Which biaxial strain in the (0001) plane gives CoRh (WC type) a Fermi velocity of 3.29 ×10⁵ m/s, within 0.01 ×10⁵ m/s? Runs with PBEsol in the unnamed code settle it. The available settings are 0, +1, +2 and +3 %, and no others can be run.

First run: +2 %, result 3.35 ×10⁵ m/s. The value is above the target. With one run the direction is unknown, so a second run follows at +1 %. It gives 3.40 ×10⁵ m/s. A linear estimate from the last two runs puts the target near +3.2 %. The closest setting, +3 %, gives 3.29 ×10⁵ m/s. This is within the tolerance of the target, so the search ends.

The table gives every run from this text in the order it was made.

\begin{tabular}{lr}
\hline
strain (\%) & mean Fermi velocity (×10⁵ m/s) \\
\hline
2 & 3.35 \\
1 & 3.40 \\
3 & 3.29 \\
\hline
\end{tabular}